# Finding the pressure that gives Zr3GaMo3Sn (R3) a chosen volume per atom

The goal here is to find the pressure at which Zr3GaMo3Sn (R3) has a volume per atom of 17.80 Å³, within 0.06 Å³. We answer this with PBEsol, using CP2K. Calculations are available at 0, 3, 6, 9 and 12 GPa and at no other settings.

The first run, at 9 GPa, gives 17.21 Å³.

To correct a value that is too low, we use the fact that pressure lowers the volume per atom. This leads to 6 GPa, and the run gives 17.50 Å³.

If we draw a straight line through the last two results, it meets the target at roughly 2.9 GPa. We use the closest setting, 3 GPa, and obtain 17.80 Å³.

That is close enough to 17.80 Å³, and no further runs are needed.